# Which strain along [100] under uniaxial stress gives Zn3HgSe2S2 (Cm) the band gap we want

Goal: find the strain along [100] under uniaxial stress at which the band gap of Zn3HgSe2S2 (Cm) is 0.98 eV, give or take 0.01 eV. The calculations are done with r2SCAN in VASP. The available settings are -1.5, -0.75, 0, +0.75 and +1.5 %, and no others can be run.

Our first run is at −0.75 %, with a result of 0.95 eV.

That is too low, and from one run we cannot tell which way to go, so the second run is at 0 %. It gives 0.92 eV.

From a straight line through the last two points, the target should be at roughly −1.50 %. At −1.5 %, the nearest setting, we get 0.98 eV.

The target of 0.98 eV is met within the tolerance, and the search ends here.